Finding a crystal with a set density among crystals of four elements

Candidates: 11 crystals of four elements. Target density: 5.30 g/cm³, within 0.20 g/cm³. Method: SevenNet-0 in SevenNet, one candidate at a time. The table below gives the known mean atomic mass of each candidate.

```json
[
  {"candidate": "ZrSi2GeO8", "structure": "I-4m2", "mean atomic mass (u)": 29.00},
  {"candidate": "ScFeAu2O4", "structure": "C2/m", "mean atomic mass (u)": 69.84},
  {"candidate": "V2MnGa2Ni3", "structure": "Pn-3m", "mean atomic mass (u)": 59.04},
  {"candidate": "Zr4ZnGeC2", "structure": "P-6m2", "mean atomic mass (u)": 65.87},
  {"candidate": "HfNb2GeO8", "structure": "Cm", "mean atomic mass (u)": 47.08},
  {"candidate": "Li2GePbS4", "structure": "I-4", "mean atomic mass (u)": 52.74},
  {"candidate": "CoNi4Pt3Si8", "structure": "Cm", "mean atomic mass (u)": 68.98},
  {"candidate": "Si2Ge3SnN8", "structure": "Pm", "mean atomic mass (u)": 36.06},
  {"candidate": "ZnCdCu2F8", "structure": "Cmme", "mean atomic mass (u)": 38.07},
  {"candidate": "ScTaPb2O6", "structure": "P4/mmm", "mean atomic mass (u)": 73.63},
  {"candidate": "HfTiGe2O6", "structure": "Fm-3m", "mean atomic mass (u)": 46.76}
]
```

Earlier results cover crystals of four elements. In these, the density is mostly higher where the mean atomic mass is higher. The search uses this as a guide.

The first candidate is HfTiGe2O6. Its density comes out at 6.14 g/cm³.

Too high. ZnCdCu2F8, with a lower mean atomic mass of 38.07 u, comes next. It yields 5.25 g/cm³.

This is the crystal sought. The search ends.